The aim is to identify, among 9 films that contain germanium, a crystal whose ionisation energy is 4.749 eV within 0.100 eV. Calculations with PBE+D3(BJ) in VASP are performed on one candidate at a time. Prior to these calculations, the structures were relaxed with PBEsol.

The table below lists the band gap of every candidate, taken from earlier calculations.

| candidate | crystal structure | film | band gap (eV) |
|---|---|---|---|
| GeSn(110) | zinc blende | 6.5 Å, H-capped | 0.963 |
| CaGe2(11-20) | P6_3mc | 8.0 Å | 0.393 |
| SnGeSiC(11-20) | P3m1 | 3.7 Å | 0.748 |
| SiGeO4(010) | Cmmm | 9.2 Å | 1.938 |
| GeO2(100) | rutile | 8.9 Å | 2.270 |
| SiGeAs2O(010) | Cc | 12.7 Å | 0.870 |
| BeGeAs2(11-20) | R3m | 3.8 Å | 0.901 |
| GeSnO4(001) | P2_1/c | 4.9 Å | 1.091 |
| MgGe3SnO8(100) | – | 10 Å, Sn at the surface | 3.391 |

Prior results for films that contain germanium suggest that the ionisation energy is mostly higher where the band gap is larger, and the search makes use of this relation. The first candidate is MgGe3SnO8(100), and its ionisation energy comes out at 6.062 eV. Because this value is above the target, the next calculation concerns GeO2(100), whose band gap is smaller, at 2.270 eV. It returns 8.407 eV. Against the expectation from the rule of thumb, GeO2(100) gives a value further from the target. The band gap is therefore not the sole factor, and the search proceeds. Since the value exceeds the target, the search turns to a crystal with a smaller band gap, namely CaGe2(11-20) (0.393 eV). The result is 4.149 eV. Joining the last two results by a straight line indicates a band gap of roughly 0.657 eV for the target. The nearest remaining candidate is SnGeSiC(11-20) (0.748 eV), which gives 4.754 eV. Accordingly, this is the crystal sought, and no further candidates need to be examined.